# Control of the density of Co2Ni3Pd (P3m1) by the biaxial strain in the (0001) plane

For Co2Ni3Pd (P3m1), the biaxial strain in the (0001) plane is sought at which the density comes to 9.970 g/cm³ within 0.030 g/cm³. The runs use EAM in LAMMPS 22 Jul 2025. Calculations are available only at the following settings: -4.5, -3, -1.5 and 0 %.

At 0 %, the first run yields 9.393 g/cm³. The result is too low, and because stretching a crystal usually lowers its density, the next setting is -3 %. It yields 9.771 g/cm³. A straight line through the two latest runs gives about -4.6 %. Rounded to the nearest setting, -4.5 %, the run yields 9.978 g/cm³. The value falls inside the tolerance around the target, 9.970 g/cm³, and the search ends.